## A worked example: screening crystals of space group Pm by mean nearest-neighbour distance

Here we search among 10 crystals of space group Pm for a mean nearest-neighbour distance of 2.7500 Å. A result within 0.0300 Å counts as a match. We calculate the candidates one after another with PET-OMAD-S in UPET.

To guide the search, we can use the mean atomic mass, which is known for all candidates. Here it is:

| candidate | mean atomic mass (u) |
|---|---|
| Al2In2CdHgO8 | 52 |
| HfGe2N4 | 54 |
| Pt4Si3Ge | 117 |
| Al3SbAs3P | 57 |
| Cd3Pd3Sb2 | 113 |
| SiGeSn2 | 85 |
| Al3BN4 | 18 |
| MgZnSn2O6 | 42 |
| TaNb2CN2 | 68 |
| Nb2VSbO10 | 37 |

Among crystals of space group Pm, a higher mean atomic mass mostly goes together with a larger mean nearest-neighbour distance, as earlier results show. This gives us a useful hint for choosing the next candidate. We start with Al3BN4, whose mean nearest-neighbour distance comes out as 1.7314 Å. Too low, so next comes Cd3Pd3Sb2 with a higher mean atomic mass of 113 u, giving 2.7390 Å. This lies close enough to 2.7500 Å, so the search ends with this crystal after two runs.